At which biaxial strain in the (0001) plane does Mg2GeSnO6 (R3) reach a volume per atom of 10.94 Å³, within 0.01 Å³? This is determined by calculations with PBE in VASP 6.6.1. Calculations are available only at -0.5, 0, +0.5 and +1 %.

The search starts at 0 %, which gives 10.86 Å³. The current value is too low. Since stretching a crystal usually gives it more volume, the next setting is +0.5 %, which gives 10.94 Å³. That lies within the tolerance, so no further runs are made.